# Matching a target bulk modulus within a set of crystals of three elements

To find a crystal with a bulk modulus of 132 GPa (tolerance 4 GPa) among 10 crystals of three elements, we calculated candidates individually with RPBE+D3 in VASP.

As a starting point, the following table gives the mean nearest-neighbour distance of each candidate from earlier calculations.

| candidate | structure | mean nearest-neighbour distance (Å) |
|---|---|---|
| BiBrO | P4/nmm | 2.651 |
| InB3Sb4 | P-43m | 2.413 |
| InB3As4 | P-43m | 2.217 |
| BiIO | P4/nmm | 2.727 |
| Al2SbAs | P-4m2 | 2.546 |
| InB3P4 | P-43m | 2.101 |
| BiClO | P4/nmm | 2.604 |
| InB3N4 | P-43m | 1.716 |
| BaSnO3 | cubic perovskite | 2.274 |
| SrSnO3 | cubic perovskite | 2.235 |

Among crystals of three elements, a larger mean nearest-neighbour distance has mostly gone with a lower bulk modulus in earlier results. The search was guided by this relation. Starting with BaSnO3, we obtain a bulk modulus of 126 GPa. Next, SrSnO3 was chosen for its smaller mean nearest-neighbour distance of 2.235 Å, since the previous value was too low. It yields 134 GPa. This crystal is therefore the one sought, and the search ended after two runs.